Search for a target maximum zone-centre phonon frequency without LO shift in a set of crystals of space group P3m1

Among 11 crystals of space group P3m1, a crystal with a maximum zone-centre phonon frequency without LO shift of 142.7 cm⁻¹, within 30.0 cm⁻¹, is sought. The candidates are calculated individually with PBEsol in VASP. The candidates and their mean atomic mass, which is already known, are given below.

```
candidate    mean atomic mass (u)
InB3N4                      25.41
MgSnPbS3                    74.40
Ga2InN3                     49.38
Al3AsPN                     33.47
YAl3N4                      28.23
Ga4B2Sb3As3                 74.21
BiSbTe                     152.78
Mg2SbCl                     51.45
HfNbCN                      74.35
Ca2SbCl                     59.34
Sr2SbCl                     83.11
```

Earlier results for crystals of space group P3m1 show that those with a higher mean atomic mass mostly have a lower maximum zone-centre phonon frequency without LO shift. This relation guides the choice of the next candidate.

YAl3N4 is calculated first. Its maximum zone-centre phonon frequency without LO shift is 804.0 cm⁻¹. The last value being too high, Sr2SbCl follows, with a higher mean atomic mass of 83.11 u. It returns 177.9 cm⁻¹. The value lies above the target. Moving to a higher mean atomic mass, the next choice is BiSbTe (mean atomic mass: 152.78 u), with the result 151.6 cm⁻¹. This crystal therefore meets the requirement, and the search concludes after three runs.